For CoRuSi2 (P4mm), we vary the pressure until the density matches 7.513 g/cm³ to within 0.020 g/cm³, calculated with PBE in VASP. Calculations are available only at 0, 3, 6, 9 and 12 GPa.

The first run, at 0 GPa, gives 7.253 g/cm³. 3 GPa is chosen next because the value is too low and pressure raises the density. This run gives 7.358 g/cm³.

The last step went in the right direction but not far enough, so 6 GPa is next. It gives 7.458 g/cm³. Drawing a straight line through the last two results points to about 7.6 GPa. The run at 9 GPa, closest to this, gives 7.553 g/cm³. The target of 7.513 g/cm³ lies between the results for the neighbouring settings 6 GPa and 9 GPa, but neither is within the tolerance. The closest is 9 GPa, with 7.553 g/cm³. Linear interpolation between the two places the target at about 7.7 GPa.